Selecting from crystals that contain phosphorus by shear modulus

The task is to find which of 9 crystals that contain phosphorus has a shear modulus of 26.18 GPa, within 2.00 GPa. The shear modulus is calculated for one candidate at a time, with PET-MAD-S 1.6+D3(BJ) in UPET 0.3.1.

For each candidate, the volume per atom is already known from previous calculations. The table collects these values.

```
candidate         structure  volume per atom (Å³)
AlGa4Sb3AsP              Cm                25.349
Ga3In2P5                 C2                21.944
IrPS                 Pmn2_1                15.530
AlGa3P2N2                Cm                15.102
TaRuP          half-Heusler                16.457
GaInP2                P-4m2                22.542
Al2Ga8Sb6AsP3            P1                25.055
Al2Ga8Sb6As3P            P1                25.656
Ga6In6Sb9AsP2            P1                29.204
```

The choice of candidates is guided by earlier results. For crystals that contain phosphorus, those with a larger volume per atom mostly have a lower shear modulus.

A first calculation for Al2Ga8Sb6As3P yields a shear modulus of 35.29 GPa. The value is above the target. The next candidate should have a larger volume per atom. Ga6In6Sb9AsP2 has 29.204 Å³, and it gives 27.09 GPa. This value is close enough to the target. No further crystal is checked.